The strain along [0001] under uniaxial stress at which the volume per atom of Cd2TeSe (R-3m) reaches 24.72 Å³, within 0.01 Å³, was determined from PET-OMAD-S calculations performed with UPET. The search is limited to the values -1.2, 0, +1.2 and +2.4 %, at which calculations can be performed.

A first run at +2.4 % gave 24.79 Å³. The value obtained so far was too high. Since stretching a crystal usually gives it more volume, the search moved to 0 %, which gave 24.61 Å³. From a straight line through the two most recent points, the target is expected at about +1.5 %. The run at +1.2 %, the nearest available setting, yielded 24.72 Å³. This is within the tolerance, and the search was therefore ended.